Matching a set density of states near the Fermi level within a group of crystals that contain ruthenium

The search looks among 9 crystals that contain ruthenium for one with a density of states near the Fermi level of 0.19 states/eV per atom, within 0.03 states/eV per atom. Each candidate is calculated in turn with PBEsol in CP2K 2026.2.

For all candidates, the mean atomic mass is known in advance. The values are as follows.

```
candidate            mean atomic mass (u)
CoRu3 (Pmm2)                        90.54
Al4Co2RhRu (I4/mmm)                 53.72
Al4Ni3Ru (P4/mmm)                   48.13
NiPd2RuGe2 (P-4m2)                  86.31
TaAlAgRu (F-43m)                   104.22
Ru2B3 (P6_3/mmc)                    46.91
RuGe2 (fluorite)                    82.11
LiCrRu2 (Heusler)                   65.27
LiRu2W (Heusler)                    98.23
```

For crystals that contain ruthenium, earlier results link a higher mean atomic mass with a higher density of states near the Fermi level in most cases. The choice of the next candidate followed this rule.

First, TaAlAgRu is tried. It gives a density of states near the Fermi level of 0.93 states/eV per atom. This is too high. A crystal with a lower mean atomic mass is next. This is Al4Ni3Ru, with a mean atomic mass of 48.13 u. It gives 0.36 states/eV per atom. The value is too high. The search moves to a lower mean atomic mass. Ru2B3, with 46.91 u, gives 0.20 states/eV per atom. This crystal is therefore the one sought.